Target: an in-plane stress of 1.589 GPa for ZrTi5N4O6 (Cm), within 0.400 GPa. To get there, the biaxial strain in the (001) plane is changed and each run is calculated in GPAW with PBE. We can set up runs at -1, -0.5, +0.5 and +1 % and at no other setting.

Beginning with -1 %, the value comes out at -3.879 GPa.

More stretching needs more tensile stress. With the value too low, that points to +0.5 % as the next setting. Result: 1.802 GPa. This meets the target of 1.589 GPa. Search ends.